The question is at which biaxial strain in the (001) plane the density of states near the Fermi level of Nb3Sn (Pm-3n) reaches 1.529 states/eV per atom, within 0.010 states/eV per atom. Calculations with LDA (VWN) in FLEUR MaX-R8.1 are used to answer it. Before these calculations, all structures had been relaxed with r2SCAN. No settings other than 0, +1, +2 and +3 % can be run.

A first run at +2 % gives 1.307 states/eV per atom.

The target lies above this value. A second run at 0 % is needed to see which way the value moves. It returns 1.535 states/eV per atom.

This lies within the tolerance of the target, and the search ends.